## Tuning the density of Fe2NiPt (P4mm) by strain along [001] under uniaxial stress

The question is at which strain along [001] under uniaxial stress the density of Fe2NiPt (P4mm) equals 11.729 g/cm³, to within 0.004 g/cm³. It is answered by MACE-MPA-0 calculations carried out in MACE 0.3.16. Runs are available only at the following settings: 0, +1, +2 and +3 %.

The first run is made at +2 % and gives 11.703 g/cm³. The current result is too low. It is known that stretching a crystal usually lowers its density. Accordingly, +1 % is chosen next. Result: 11.730 g/cm³. The tolerance is met. No further runs are made.